For BaO (rock salt), the pressure required for a lattice parameter a of 5.536 Å within 0.004 Å is located by successive r2SCAN runs in VASP. Calculations are available only at the following settings: 0, 1, 2 and 4 GPa.

The first run, at 4 GPa, gives 5.495 Å. The result so far is too low. Given that pressure usually shortens the lattice parameters, 2 GPa is chosen next and yields 5.537 Å.

The target of 5.536 Å is thus reached within tolerance after two runs. Interpolating between the calculated points, 5.536 Å is reached at about 2.05 GPa.